# A crystal with a target effective electron mass among crystals that contain aluminium

Which of 13 crystals that contain aluminium has an effective electron mass of 0.52 mₑ, within 0.02 mₑ? I calculated the effective electron mass for one candidate at a time, using PBE in GPAW 26.7.0. The structures used here were relaxed beforehand with PBEsol. Below is the minimum direct gap of each candidate, taken from earlier calculations.

\begin{tabular}{lrr}
\hline
candidate & structure & minimum direct gap (eV) \\
\hline
Al3SbAs2 & Imm2 & 1.1 \\
Mg2TaAlO6 & Fm-3m & 1.7 \\
AlCoO3 & R-3 & 1.3 \\
YSc2Al3N6 & C2/m & 0.7 \\
AlInAs2 & P-4m2 & 0.7 \\
AlBN2 & R3m & 4.0 \\
ScAlGa4In2O12 & P1 & 2.1 \\
LaAl2BiO6 & I-42m & 2.7 \\
LuAl2BiO6 & P4/mmm & 2.9 \\
ScAlGa2Se6 & R3 & 0.9 \\
ZrZnAl2N4 & Pm & 2.5 \\
Ba3HfAl2O8 & Cm & 3.1 \\
Al3Ga2InAs6 & Cm & 0.9 \\
\hline
\end{tabular}

Earlier results for crystals that contain aluminium point to a rule that holds for most of them: a larger minimum direct gap goes with a larger effective electron mass. The candidates were picked on that basis.

The first candidate is Al3Ga2InAs6, with an effective electron mass of 0.06 mₑ. That is too low, so the next candidate has a larger minimum direct gap: ScAlGa4In2O12, at 2.1 eV. It gives 0.28 mₑ. The linear estimate from the last two results is a minimum direct gap of about 3.4 eV. The closest remaining candidate is Ba3HfAl2O8, at 3.1 eV, giving 0.53 mₑ. This is the crystal in question. The search is finished after three runs.